## Picking out a crystal of wanted band gap from crystals that contain phosphorus

Which of 10 crystals that contain phosphorus has a band gap of 6.96 eV, within 0.05 eV? We calculate the band gap one candidate at a time with HSE06@PBE in GPAW. The structures had been relaxed beforehand with PBEsol. The candidates and their known mean atomic masses are as follows.

| candidate | mean atomic mass (u) |
|---|---|
| Al4As3P (P3m1) | 45.5 |
| Ga2BP3 (I-4m2) | 40.5 |
| Sr3P4 (Fdd2) | 55.3 |
| AlGaSbP (R3m) | 62.4 |
| MgAlPO5 (P2_1/c) | 20.3 |
| Al5SbAs3P (Cm) | 51.2 |
| Ga3In2As3P2 (Cm) | 72.6 |
| GaAlP2 (Pmn2_1) | 39.7 |
| CaCd2P2 (P-3m1) | 65.4 |
| AlGa2In2As3P2 (Cm) | 68.3 |

Among crystals that contain phosphorus, a higher mean atomic mass has mostly gone with a smaller band gap in earlier results, and the search uses this as a guide.

The first candidate is Ga3In2As3P2, with a band gap of 1.22 eV. Below target, so we choose a lower mean atomic mass. MgAlPO5 (20.3 u) gives 6.96 eV. Here the search ends, since this is the crystal that was looked for.